The question addressed here is which of 14 crystals of space group R3m that contain carbon has an elastic constant C12 of 127.40 GPa, within 5.00 GPa. The elastic constant C12 is calculated with PET-OMat-S in UPET for one candidate at a time.

Previous calculations supply the volume per atom of all candidates considered here, which are listed in the following table.

| candidate | volume per atom (Å³) |
|---|---|
| Ta2GaC | 14.43 |
| VGaC2 | 12.26 |
| Si5GeC4 | 12.69 |
| Si4Ge4SnC | 20.82 |
| TaWMoC2 | 12.15 |
| Ge3Sn3C2 | 20.46 |
| TiCrCN | 9.40 |
| TiNbWC2 | 12.27 |
| ZrHf3CN3 | 12.02 |
| TiMoCN | 10.08 |
| Si7Ge2C | 18.91 |
| TaVSiC | 12.90 |
| TiWCN | 10.20 |
| HfSi3Ge2C2 | 15.16 |

For crystals of space group R3m that contain carbon, earlier results indicate that a larger volume per atom mostly comes with a lower elastic constant C12. This relation is used to direct the search.

Starting with TiNbWC2, the calculation gives an elastic constant C12 of 112.57 GPa.

With the value too low, the next choice is ZrHf3CN3, which has a smaller volume per atom of 12.02 Å³ and gives 135.50 GPa.

With the value too high, the next choice is VGaC2, which has a larger volume per atom of 12.26 Å³ and gives 131.69 GPa.

It follows that this is the crystal being looked for, found after three runs.